Among 12 films that contain silicon, we looked for one with a work function of 4.55 eV, within 0.04 eV. The work function was calculated with PBE in VASP, candidate by candidate.

We started from earlier results. The table gives the mean nearest-neighbour distance for each candidate.

```
candidate        crystal structure    film  mean nearest-neighbour distance (Å)
CoAuSi2(100)                Pmn2_1   3.5 Å                                2.238
TiCoSi(001)                   Pnma   6.9 Å                                2.360
TiNiSi(010)                   Pnma   5.5 Å                                2.382
CoSi(001)                    P2_13   6.6 Å                                2.306
Ni2RuSi6(100)               I4/mmm   3.9 Å                                2.334
Ti2Ni2SiGe(100)             Pmn2_1   3.7 Å                                2.383
HfTiSi4(110)                  F222   4.3 Å                                2.472
HfPtSi(001)                   Pnma  11.3 Å                                2.562
CoNiSiGe(010)               Pmc2_1  11.8 Å                                2.288
CoPdSi2(001)                  P2_1  14.0 Å                                2.349
PtIrSi2(010)                Pmc2_1   6.1 Å                                2.336
Ni2SiGe(010)                P2_1/m   6.8 Å                                2.283
```

For films that contain silicon, earlier data linked mean nearest-neighbour distance and work function. A larger mean nearest-neighbour distance mostly came with a smaller work function. That guided which candidate we tried. First came HfPtSi(001). Its work function was 4.11 eV. This was too low. We picked HfTiSi4(110), with a smaller mean nearest-neighbour distance of 2.472 Å. The result was 3.61 eV. HfTiSi4(110) moved the result away from the target, contrary to the rule. Other things besides mean nearest-neighbour distance mattered. The search went on. Because the result was too low, I looked for a smaller mean nearest-neighbour distance and chose CoAuSi2(100) at 2.238 Å. I got 4.74 eV. We drew a straight line through the last two results. It reached the target at a mean nearest-neighbour distance of about 2.277 Å. The closest remaining candidate was Ni2SiGe(010) (2.283 Å). It gave 4.60 eV. From the last two results, a straight line pointed to a mean nearest-neighbour distance near 2.299 Å. We took CoSi(001), whose mean nearest-neighbour distance was 2.306 Å. It gave 4.56 eV. This crystal met the target of 4.55 eV. The search ended.